We seek the strain along [010] under uniaxial stress at which Zr4Ti2NbMoSi8 (Cm) has a volume per atom of 16.260 Å³. A deviation of 0.009 Å³ is accepted. The volume per atom is calculated with PBE, using VASP 6.6.1. Calculations are available only at the following settings: -2.4, -1.6, -0.8 and 0 %.

The first setting is -0.8 %. It gives 16.282 Å³.
So far the result is too high. It is known that stretching a crystal usually gives it more volume. The search therefore moves to -1.6 %. The value there is 16.235 Å³.
Neither -1.6 % nor -0.8 % gives a result within the tolerance, although the target of 16.260 Å³ lies between them. No other setting lies in between. The closest result is 16.282 Å³, from -0.8 %. A straight line between the two points meets the target near -1.17 %.